At which share of Ti replaced by Sn does the density of HfTi3O8 (Immm) reach 6.9 g/cm³, within 0.1 g/cm³? I answer this with PBEsol calculations in GPAW. My calculations cover 0, 33.3, 66.7 and 100 % and nothing else.

My first run is at 33.3 % and yields 6.3 g/cm³. The result lies below the target, but the direction is not yet clear from one run, so I try 66.7 %. That gives 6.9 g/cm³. With this, the search is done. The result is within the tolerance, and it took two runs.